We want to find the biaxial strain in the (10-10) plane at which Al3Sb2As (P3m1) has a band gap of 0.339 eV, give or take 0.008 eV. To find it, we run PBE+D3 calculations in Quantum ESPRESSO. The structures used here come from an earlier relaxation with PBEsol. The available settings are limited to -3, -2, -1 and 0 %.

The first calculation is done at 0 %. It comes out at 0.426 eV. The first run already used a setting at one end of the range, and its result came out too high. That leaves only the settings on one side, so the next run uses −1 %, which gives 0.391 eV. Still short of the target, though closer. Going further, to −2 %, we obtain 0.337 eV. The result is close enough to the target, so we are done after three runs. If we interpolate between the runs, the value would be exactly 0.339 eV at roughly −1.96 %.